There are 10 candidates, all crystals that contain hafnium. The goal is a band gap of 3.79 eV, with a tolerance of 0.20 eV. Calculations use PBE in CP2K, one crystal at a time. The structures were relaxed beforehand with r2SCAN.

Below, each candidate appears with its known mean atomic mass.

```
candidate              mean atomic mass (u)
Hf2TiVO8 (Cm)                            49
Zr3HfO8 (P4/mmm)                         48
BaSrHfTiO6 (F-43m)                       55
HfSi2GeO8 (P2)                           36
HfAlWC (P-6m2)                          100
Hf3N2 (R-3m)                            113
Hf4Ti2SiGeO16 (P-4m2)                    49
Hf5NbC6 (C2/m)                           88
KLaHfTiO6 (F-43m)                        50
SrHfO3 (Pnma)                            63
```

Earlier results for crystals that contain hafnium show a trend. Those with a higher mean atomic mass mostly have a smaller band gap. This guides the choice.

The first candidate is KLaHfTiO6. Its band gap comes out at 2.29 eV.

That is too low. The next candidate has a lower mean atomic mass: HfSi2GeO8, at 36 u. It gives 3.66 eV.

This crystal fits the requirement. No further candidates are needed.